For NaLiS2 (P6_3/mmc), I look for the biaxial strain in the (0001) plane that brings the minimum direct gap to 0.707 eV, with a tolerance of 0.020 eV. Each run is a PBEsol calculation in GPAW. The settings at which I am able to carry out runs are -3, -1.5, 0, +1.5 and +3 %.

I start with a run at 0 % and obtain 0.834 eV.

Since the result lies above the target and one run says nothing about the direction, I add a run at +1.5 %, which gives 0.942 eV.

A straight line through the last two runs reaches the target at about -1.8 %. The nearest setting available is -1.5 %, which gives 0.711 eV.

With 0.711 eV at -1.5 %, the target of 0.707 eV is met after three runs.